### Identifying, among crystals of space group R3, a crystal with a given formation energy

The question is which of 12 crystals of space group R3 has a formation energy of −2.0752 eV/atom, within 0.0800 eV/atom. The formation energy is calculated with PBE in Quantum ESPRESSO, one candidate at a time. The table below lists the candidates together with their mean nearest-neighbour distance, taken from earlier calculations.

```
candidate    mean nearest-neighbour distance (Å)
Li2HfWSe6                                   2.52
AlGaIn2Se6                                  2.58
Ti2AgSbO6                                   1.99
MgTeO                                       2.13
Sc2RuBiO6                                   2.08
MgSO                                        1.87
KNaTa2O6                                    2.06
HfTiAlCuO6                                  1.93
ScTiFe2O6                                   1.97
Sc3Ga2InN6                                  2.03
AlGa4In3O12                                 1.98
MgSeO                                       1.99
```

For crystals of space group R3, earlier calculations indicate that the formation energy is mostly higher where the mean nearest-neighbour distance is larger. The search made use of this.

Starting with KNaTa2O6, the calculation gives a formation energy of −2.6300 eV/atom. As the value is below the target, MgTeO is chosen next for its larger mean nearest-neighbour distance of 2.13 Å, and it gives −1.2084 eV/atom. A linear estimate from the two latest results places the target near a mean nearest-neighbour distance of 2.09 Å. The nearest remaining crystal is Sc2RuBiO6 (2.08 Å), which yields −2.1342 eV/atom. This crystal is therefore the one that was sought, and the search ended there.